The question is at which biaxial strain in the (11-20) plane the volume per atom of LiSbO3 (R-3) comes to 11.180 Å³, within 0.050 Å³. It is settled by PBE calculations run in VASP. Runs are possible only at -4.5, -3, -1.5 and 0 %.

Run one is at 0 % and gives 11.865 Å³.
Next run: -3 %, chosen because the value is too high and stretching a crystal usually gives it more volume. It gives 11.338 Å³.
The last two runs give a linear estimate of about -3.9 %. Nearest available: -4.5 %, with 11.078 Å³.
Neither -4.5 % nor -3 % is within the tolerance, although 11.180 Å³ falls between their results and no available setting lies between them. Best: -4.5 %, 11.078 Å³. Interpolating linearly gives about -3.9 %.